Which of 11 crystals of space group Pm has a maximum zone-centre phonon frequency without LO shift of 443.86 cm⁻¹ within 30.00 cm⁻¹? Candidates calculated in turn with PET-OMat-S+D3(BJ) using UPET.

Mean nearest-neighbour distance for each candidate, from earlier calculations:

| candidate | mean nearest-neighbour distance (Å) |
|---|---|
| Mn3HgSeS3 | 2.4392 |
| TaNbV2O10 | 1.8519 |
| V3B3N8 | 1.6400 |
| ZrSnSe2S2 | 2.5985 |
| Hf2GeN4 | 1.9495 |
| GeSn5N8 | 1.9876 |
| W4Te3Se5 | 2.5834 |
| In4SbAsP2 | 2.6007 |
| GeSn2N4 | 1.9477 |
| ZnCdCu4Si2Se8 | 2.3515 |
| WMo3Se3S5 | 2.4298 |

Earlier results for crystals of space group Pm show that a larger mean nearest-neighbour distance mostly goes with a lower maximum zone-centre phonon frequency without LO shift. This guides the choice of candidates here.

In4SbAsP2 first. Result 296.64 cm⁻¹.

Below target, so smaller mean nearest-neighbour distance next: Mn3HgSeS3, mean nearest-neighbour distance 2.4392 Å, gives 291.05 cm⁻¹.

Away from the target with Mn3HgSeS3, contrary to what mean nearest-neighbour distance suggested. Continuing the search. To bring the result up, ZnCdCu4Si2Se8 is calculated next, with a smaller mean nearest-neighbour distance of 2.3515 Å. It gives 416.62 cm⁻¹.

This crystal fits. No further candidates checked.